For Bi2Te2Se (R-3m), we look for the strain along [11-20] under uniaxial stress that gives a volume per atom of 33.09 Å³ within 0.02 Å³, using r2SCAN+D3(BJ) calculations in the unnamed plane-wave code. We restrict the calculations to the settings 0, +1.5, +3 and +4.5 %, since the setup admits no others.

At 0 %, the first calculation yields 32.94 Å³. So far the value is too low. We know that stretching a crystal usually gives it more volume. The next run therefore uses +3 % and returns 33.24 Å³. A straight line through the two latest runs points to about +1.5 %. The closest available setting, +1.5 %, returns 33.10 Å³. The result meets the target of 33.09 Å³ within the tolerance, so the search stops here.